Among crystals of three elements, a crystal with the wanted formation energy

This section searches 17 crystals of three elements for one whose formation energy is −2.601 eV/atom, within 0.100 eV/atom. Each candidate is calculated in turn with PBEsol in VASP 6.6.1. For each candidate, the mean nearest-neighbour distance is already known from earlier calculations and is given below.

| candidate | mean nearest-neighbour distance (Å) |
|---|---|
| GeSn3O8 (Cmmm) | 1.974 |
| ZrMoS5 (I4mm) | 2.276 |
| MgCd2S3 (Imm2) | 2.470 |
| Cs3InBr6 (Fm-3m) | 3.043 |
| ZrVO4 (P-4m2) | 1.984 |
| Al2Cu9Ru (P-3m1) | 2.472 |
| MgWO4 (P2/c) | 1.882 |
| Zn3SeS2 (R3) | 2.339 |
| NbBiSe4 (Cmmm) | 2.601 |
| Sc6CoTe2 (P-62m) | 2.806 |
| In2Ag9Au (Cmmm) | 2.869 |
| ScB3N4 (P-43m) | 1.689 |
| Si3GeO8 (R3m) | 1.617 |
| Al3Cu2Ir (Fmm2) | 2.417 |
| MnZnSe2 (P-6m2) | 2.495 |
| YB2C2 (P4/mbm) | 1.746 |
| AlCuRu2 (Pmm2) | 2.587 |

Among crystals of three elements, a larger mean nearest-neighbour distance has mostly gone with a higher formation energy in earlier results, and the search uses this as a guide.

The first candidate is Cs3InBr6, and its formation energy comes out as −1.537 eV/atom.

The result is too high. Turning to a smaller mean nearest-neighbour distance, the next candidate is AlCuRu2 (2.587 Å), which gives −0.052 eV/atom.

The result for AlCuRu2 moved away from the target, against the rule of thumb, so the mean nearest-neighbour distance is not all that counts. The search continues. With the value too high, a candidate with a smaller mean nearest-neighbour distance follows. ScB3N4, whose mean nearest-neighbour distance is 1.689 Å, gives −0.785 eV/atom.

The result lies above the target. The next candidate therefore has a smaller mean nearest-neighbour distance: Si3GeO8, at 1.617 Å, which gives −2.539 eV/atom.

The search ends here, as this crystal is the one that was looked for.